# Selection from crystals that contain tantalum by density of states near the Fermi level

Among 8 crystals that contain tantalum, a crystal with a density of states near the Fermi level of 0.29 states/eV per atom, within 0.01 states/eV per atom, is sought. Each candidate is calculated in turn with PBEsol using VASP 6.6.1. Earlier calculations give the following values of mean nearest-neighbour distance for the candidates.

```
candidate   structure  mean nearest-neighbour distance (Å)
TaCu6W         P4/mmm                                2.576
ZrTaPd2Si4         Pm                                2.510
TaGeSnC          Pmm2                                2.235
BaSrTa2O6       Fm-3m                                2.195
Zr2TiTaN2        Amm2                                2.139
Ta2W2Mo          Fmm2                                2.722
HfTa3C4          C2/m                                2.225
TaGe2B            R3m                                2.370
```

The choice of candidates follows a trend seen in earlier results for crystals that contain tantalum, where a larger mean nearest-neighbour distance mostly goes with a higher density of states near the Fermi level.

For Ta2W2Mo, the first candidate, the density of states near the Fermi level comes out as 0.55 states/eV per atom. The result is too high. The next candidate, TaGe2B, has a smaller mean nearest-neighbour distance (2.370 Å) and gives 0.30 states/eV per atom. The search ends here, since this crystal meets the target within the tolerance.